At which strain along [110] under uniaxial stress does the volume per atom of ScN (rock salt) reach 11.41 Å³, within 0.01 Å³? We answer this with PBE calculations in VASP. Calculations are available only at -2.4, -1.6, -0.8 and 0 %.

A first calculation at 0 % yields 11.53 Å³. With the value too high, the next step follows from physics: stretching a crystal usually gives it more volume. Hence -1.6 %, giving 11.41 Å³. The result lies within tolerance, so the search stops after two runs.